# Screening single layers that contain sulfur for minimum direct gap

Which of 13 single layers that contain sulfur has a minimum direct gap of 1.70 eV, to within 0.05 eV? The minimum direct gap is obtained candidate by candidate from PBEsol calculations in VASP 6.6.1.

The table below lists the mean nearest-neighbour distance of each candidate, taken from earlier calculations.

| candidate | mean nearest-neighbour distance (Å) |
|---|---|
| Sn2Se3S | 2.6470 |
| NbS2I2 | 2.4673 |
| AlGe2SbS5 | 2.5755 |
| TiSnSe2S2 | 2.4927 |
| VReS4 | 2.3316 |
| Sb2As2Te3S3 | 2.6648 |
| W2MoSe3S3 | 2.4345 |
| Bi4Se3S3 | 2.6677 |
| ZrTiSn2S8 | 2.4624 |
| HfSnS4 | 2.5367 |
| PbPS3 | 2.2239 |
| W2TeS3 | 2.4473 |
| BePS3 | 2.1017 |

For single layers that contain sulfur, previous results show a smaller minimum direct gap in most cases where the mean nearest-neighbour distance is larger. This relation directs the search. The first candidate is PbPS3, with a minimum direct gap of 2.27 eV. As the result exceeds the target, the next candidate has a larger mean nearest-neighbour distance. This is W2MoSe3S3, at 2.4345 Å, which gives 1.70 eV. W2MoSe3S3 meets the target with 1.70 eV, after two runs.